Matching a required maximum zone-centre phonon frequency without LO shift within a set of crystals that contain zinc

Candidates: 10 crystals that contain zinc. Wanted: a maximum zone-centre phonon frequency without LO shift of 189.47 cm⁻¹, allowing 10.00 cm⁻¹. Each is calculated in turn with r2SCAN in the unnamed code. Previously calculated volume per atom per candidate:

\begin{tabular}{lrr}
\hline
candidate & structure & volume per atom (Å³) \\
\hline
Mg2Zn3CdO6 & Cm & 12.475 \\
Zn2CdSeS2 & Cmc2\_1 & 22.325 \\
ZnS & P6\_3mc & 19.569 \\
ZnTe & R3m & 28.580 \\
MgZn3S4 & P3m1 & 20.325 \\
Zn2Cd2Te3Se & P3m1 & 30.316 \\
ZnIn2Se4 & I-4 & 27.461 \\
ScZnAsSe & R3m & 25.660 \\
Zn2CdTe2O & Cm & 23.320 \\
ThZn2 & P6/mmm & 21.464 \\
\hline
\end{tabular}

In earlier results for crystals that contain zinc, a lower maximum zone-centre phonon frequency without LO shift was mostly found together with a larger volume per atom. This steers the choice.

1. For ZnIn2Se4, taken first, the calculated maximum zone-centre phonon frequency without LO shift is 214.65 cm⁻¹.
2. That is above the target. Moved to a larger volume per atom with ZnTe, at 28.580 Å³. Result: 198.28 cm⁻¹.

Match found: this is the crystal that was looked for. Search closed.